# The share of Ga replaced by In needed for a given lattice parameter b of Al2Ga3As3P2 (Cm)

Calculations with PBEsol in VASP 6.6.1 are used to find at which share of Ga replaced by In the lattice parameter b of Al2Ga3As3P2 (Cm) equals 4.14 Å, within 0.01 Å. Calculations are available only at 0, 33.3, 66.7, 83.3 and 100 %.

The search begins at 66.7 %, which gives 4.08 Å. That is too low. To find out which way the value moves, a second run is made at 33.3 %, and it gives 4.01 Å. A straight line through the last two runs reaches the target at about 95 %. The nearest available setting is 100 %, which gives 4.14 Å. Since the value is now within the tolerance, no further runs are needed. The search took three runs in all.